Goal: find one of 15 crystals of two elements with a Debye temperature of 191.30 K, within 20.00 K. Candidates are calculated one by one with r2SCAN in VASP 6.6.1. The table lists the mean nearest-neighbour distance of each candidate from earlier calculations.

| candidate | structure | mean nearest-neighbour distance (Å) |
|---|---|---|
| NiO | rock salt | 2.095 |
| Si5Sn3 | P-43m | 2.474 |
| ZrSe | WC type | 2.750 |
| Pt3Pb | Cu3Au type | 2.897 |
| Si3Bi4 | P-43m | 2.727 |
| TaPd | R-3m | 2.850 |
| Mn3Sn | Cu3Au type | 2.868 |
| Al2Cu | antifluorite | 2.482 |
| Si3C | Imm2 | 1.930 |
| Nb4W5 | P-3m1 | 2.748 |
| VN | rock salt | 2.053 |
| Al2Ru | Fddd | 2.569 |
| TeO3 | R-3c | 1.914 |
| Si3Sn | P-4m2 | 2.440 |
| InI | CsCl type | 3.651 |

Earlier results for crystals of two elements show that those with a larger mean nearest-neighbour distance mostly have a lower Debye temperature. This guides the choice. Candidate 1 is Si3Sn, with a result of 437.80 K. This is too high. So a crystal with a larger mean nearest-neighbour distance is next: Pt3Pb, with 2.897 Å. It gives 203.80 K. This is the one that was looked for. The search stops after two runs.